For BN (Fmm2), which number of layers brings the ionisation energy to 6.355 eV? We accept a result within 0.007 eV. Calculations are done with HSE03, using VASP. Before these calculations, the structures had been relaxed with rev-vdW-DF2. The available settings are 1, 2, 3 and 4 layers. No other values can be run.

Starting at 3 layers gives 6.375 eV. That is above the target. A single run cannot tell the direction, so we also try 2 layers. It gives 6.415 eV. The change was in the wrong direction. We switch sides and run at 4 layers. It gives 6.355 eV. The result lies within the tolerance, so the search is over.